We look for a mean nearest-neighbour distance of 2.221 Å, within 0.030 Å, among 15 crystals that contain silicon. The mean nearest-neighbour distance is calculated with SevenNet-0 in SevenNet 0.13.0, one candidate at a time.

Each candidate comes with a known mean atomic mass, listed here:

| candidate | structure | mean atomic mass (u) |
|---|---|---|
| CaNi4Si2Pb | P-6m2 | 67 |
| Co3NiSiSn | P3m1 | 64 |
| HfRhSi | P-62m | 103 |
| Zr2Si3Ge | C2 | 57 |
| Co3RuSi4 | R3 | 49 |
| CoIrSi2 | Pmn2_1 | 77 |
| Si7Ge4Sn | Cm | 50 |
| SiSn7 | P3m1 | 107 |
| Co2Si3 | P-4c2 | 40 |
| NiRuSi2 | Pmn2_1 | 54 |
| LaZnNiSi | Cmmm | 73 |
| Pd6Si2Ge | P-62c | 85 |
| HfTiSi2 | P2_1/m | 71 |
| Mg4Si2GeSnN8 | P1 | 29 |
| SiO2 | P3_221 | 20 |

Earlier results for crystals that contain silicon link the two properties: a higher mean atomic mass mostly comes with a larger mean nearest-neighbour distance. This holds for crystals that contain silicon, and we use it to guide the choice.

First candidate: Pd6Si2Ge. Its mean nearest-neighbour distance is 2.486 Å. Too high. The next candidate should have a lower mean atomic mass. We choose Co3NiSiSn, whose mean atomic mass is 64 u, and get 2.374 Å. A straight line through the last two results puts the target at a mean atomic mass of about 35 u. Of the crystals left, Co2Si3 comes nearest, at 40 u. It gives 2.240 Å. It meets the target within the tolerance. We have found our crystal.